The volume per atom of Si8Ge7C (Amm2) as a function of strain along [100] under uniaxial stress

We determine the strain along [100] under uniaxial stress at which the volume per atom of Si8Ge7C (Amm2) reaches 19.380 Å³, within 0.020 Å³, using r2SCAN calculations in VASP 6.6.1. Calculations are available only at -2, -1, 0, +1 and +2 %.

The calculation at 0 %, the starting point, gives 19.632 Å³.

It is known that stretching a crystal usually gives it more volume. As the result was too high, the search moved to -2 % and obtained 19.383 Å³. The result meets the target of 19.380 Å³ within the tolerance, ending the search after two runs.